### Searching crystals that contain lithium for a target band gap

I searched 8 crystals that contain lithium for a band gap of 4.126 eV, allowing 0.200 eV either way, calculating one candidate at a time with PBE+D2 in Quantum ESPRESSO 7.5. I took the crystal structures as relaxed with PBEsol and did not relax them again.

The table below gives the known mean atomic mass of every candidate.

```json
[
  {"candidate": "LiCuAgTe2 (C2/m)", "mean atomic mass (u)": 86.7},
  {"candidate": "LiSbS2 (R-3m)", "mean atomic mass (u)": 48.2},
  {"candidate": "LiH2ClO (Cmcm)", "mean atomic mass (u)": 12.1},
  {"candidate": "LiAg2Sn (Heusler)", "mean atomic mass (u)": 85.3},
  {"candidate": "LiFePO4 (Pnma)", "mean atomic mass (u)": 22.5},
  {"candidate": "Li4H8BrCl3O4 (Pm)", "mean atomic mass (u)": 14.3},
  {"candidate": "LiAgCl2 (R-3m)", "mean atomic mass (u)": 46.4},
  {"candidate": "LiH2BrO (Cmcm)", "mean atomic mass (u)": 21.0}
]
```

For crystals that contain lithium, the earlier data suggest a pattern: the mean atomic mass and the band gap mostly move in opposite directions. So when I needed a smaller band gap, I looked at candidates with a higher mean atomic mass.

I started with LiFePO4, whose band gap came out as 0.280 eV. The result was below the target, so the next run was Li4H8BrCl3O4, with its lower mean atomic mass of 14.3 u. It gave 5.252 eV. To bring the value down, I turned to a crystal with a higher mean atomic mass. That was LiH2BrO, at 21.0 u, which gave 4.644 eV. The search ended with no crystal found. From the rule I followed and the values collected so far, I expected the mean atomic mass of the wanted crystal to fall between 21.0 u and 22.5 u. No candidate left untried has a mean atomic mass in that interval. Of the crystals I did compute, LiH2BrO came closest, with 4.644 eV.